The goal is to find the biaxial strain in the (0001) plane at which the volume per atom of CuRhO2 (R-3m) comes to 11.83 Å³, give or take 0.02 Å³. The tool for this is PBEsol, run in GPAW. Runs were possible at a fixed set of values, namely -0.8, 0, +0.8 and +1.6 %.

A first run at 0 % returns 11.71 Å³.

The result is too low. Basic physics says that stretching a crystal usually gives it more volume. This makes +1.6 % the sensible next setting. It returns 11.94 Å³.

By a linear estimate, the target lies near +0.83 %. The next run uses the closest setting, +0.8 %. It returns 11.83 Å³.

This result is close enough to the target of 11.83 Å³. The search is over after three runs.